The question addressed is at which biaxial strain in the (001) plane the mean nearest-neighbour distance of AlGa2P3 (I-4m2) reaches 2.387 Å, within 0.001 Å. This is answered by MACE-MPA-0 calculations in MACE. The runs are limited to -1.5, -0.75, 0, +0.75 and +1.5 %, and no other settings can be calculated.

A first run was made at 0 %, giving 2.381 Å. Because stretching a crystal usually moves its atoms apart, a value that is too low indicates on which side the next setting should lie. The run is therefore made with +0.75 %. It gives 2.387 Å. As the target is reached within the tolerance, the search is stopped. Two runs were made in all.